The question for this entry: which of 11 crystals that contain sulfur has a maximum zone-centre phonon frequency without LO shift of 221.92 cm⁻¹, within 5.00 cm⁻¹? We calculate the maximum zone-centre phonon frequency without LO shift with r2SCAN in GPAW, one candidate at a time.

Before starting, it helps to have the volume per atom of each candidate at hand. These values come from earlier calculations:

| candidate | volume per atom (Å³) |
|---|---|
| MgZnSeS (P3m1) | 22.7 |
| CdS (wurtzite) | 25.3 |
| Hg4Te2SeS (P-42m) | 31.6 |
| InCuSeS (Pmm2) | 22.9 |
| LaS (rock salt) | 25.5 |
| Hg3Se2S (I-4m2) | 28.6 |
| CsKMgS2 (P-4m2) | 30.5 |
| CuInS2 (I-42d) | 21.3 |
| MgAl2S4 (spinel) | 18.9 |
| HgS (zinc blende) | 26.3 |
| CdZnS2 (P3m1) | 22.3 |

For crystals that contain sulfur, earlier results show a maximum zone-centre phonon frequency without LO shift that is mostly lower where the volume per atom is larger. We let this guide which candidate to try. We begin with LaS and obtain 257.58 cm⁻¹. The result is above the target. We move to a larger volume per atom and pick Hg3Se2S (28.6 Å³), which gives 228.56 cm⁻¹. A straight line through the last two results puts the target at a volume per atom of about 29.3 Å³. Of the candidates left, CsKMgS2 comes nearest (30.5 Å³), and it gives 278.14 cm⁻¹. The result for CsKMgS2 moved away from the target, against the rule of thumb, so the volume per atom is not all that counts. We carry on with the search. To bring the value down we choose a larger volume per atom: Hg4Te2SeS has 31.6 Å³ and gives 220.64 cm⁻¹. The result lies within the tolerance, so this crystal is the one we wanted.